# Finding the strain along [110] under uniaxial stress that gives GaCo (CsCl type) a target Fermi velocity

At which strain along [110] under uniaxial stress does the Fermi velocity of GaCo (CsCl type) come to 2.72 ×10⁵ m/s, within 0.03 ×10⁵ m/s? This is determined here with PBE calculations carried out in GPAW. Runs can be carried out only at -3.6, -2.4, -1.2 and 0 %, so the answer has to be found among these settings.

The first calculation, at -2.4 %, gives 2.96 ×10⁵ m/s. This is too high, and a single run does not show which way the setting should move, so a second run is made at -1.2 %. It gives 2.73 ×10⁵ m/s. With this result the target of 2.72 ×10⁵ m/s is met within the tolerance, and the search ends.